**Searching bismuth-doped crystals for a given substitution energy**

The question was which of 15 bismuth-doped crystals has a substitution energy of 7.51 eV, within 0.30 eV. I calculated the substitution energy one candidate at a time with r2SCAN in GPAW 26.7.0.

Here is the change in volume per atom for each candidate, taken from earlier calculations:

| candidate | crystal structure | defect | change in volume (%) |
|---|---|---|---|
| SnSiO4 | P-42_1m | Bi-doped, cell of 24 atoms | 3.5 |
| Si4SnC5 | P3m1 | Bi-doped, cell of 40 atoms | 1.3 |
| Si5Sn | P3m1 | Bi-doped, cell of 24 atoms | 0.4 |
| Zr3SiO8 | Cmmm | Bi-doped, cell of 24 atoms | 2.2 |
| YAl2Ge2 | P-3m1 | Bi-doped, cell of 30 atoms | 3.0 |
| SiGe | wurtzite | Bi-doped, cell of 36 atoms | 2.1 |
| SnPb3Te3Se | P4/mmm | Bi-doped, cell of 32 atoms | 0.5 |
| CdAs2 | I4_122 | Bi-doped, cell of 24 atoms | 2.0 |
| Ge2TeSe | R3m | Bi-doped, cell of 28 atoms | 1.0 |
| Si4GeC | P3m1 | Bi-doped, cell of 24 atoms | 3.4 |
| Ga3CuAs2Te2 | P-4m2 | Bi-doped, cell of 32 atoms | 2.1 |
| SiGe2 | I-4m2 | Bi-doped, cell of 30 atoms | 2.4 |
| VSiC2 | P3m1 | Bi-doped, cell of 48 atoms | 2.6 |
| Si7Ge | Pm | Bi-doped, cell of 32 atoms | 2.1 |
| TaNbVN3 | R3 | Bi-doped, cell of 24 atoms | 3.8 |

Earlier results for bismuth-doped crystals show that those with a larger change in volume per atom mostly have a higher substitution energy as well, so I used that to guide the choice.

1. I started with Bi-doped Si4SnC5, which gave 3.16 eV.
2. To bring the value up, I chose Bi-doped Si4GeC, with a larger change in volume per atom of 3.4 %, and it gave 2.57 eV.
3. Against the rule of thumb, Bi-doped Si4GeC took the result further from the target, which shows that the change in volume per atom isn't all that matters. Since the result was too low, I moved to a crystal with a larger change in volume per atom, Bi-doped TaNbVN3 (3.8 %), and got 7.46 eV.

That puts it within the tolerance, so I stopped the search with this crystal.